# The strain along [0001] under uniaxial stress required for a given uniaxial stress of Mg6ZnS7 (R-3m)

This entry determines the strain along [0001] under uniaxial stress at which Mg6ZnS7 (R-3m) attains a uniaxial stress of -1.099 GPa, within a tolerance of 0.300 GPa. The calculations use PBEsol and were run in SIESTA 5.4.2. Only the settings -2, -1, +1 and +2 % are accessible to calculation.

The initial run is made at +1 %. It gives 1.288 GPa. The value obtained so far is too high. Since more stretching needs more tensile stress, the next run is made at -1 %, which gives -1.234 GPa.

It agrees with the target of -1.099 GPa within the tolerance, which concludes the search. Exactly -1.099 GPa would, on interpolation between the runs, correspond to a setting of about -0.89 %.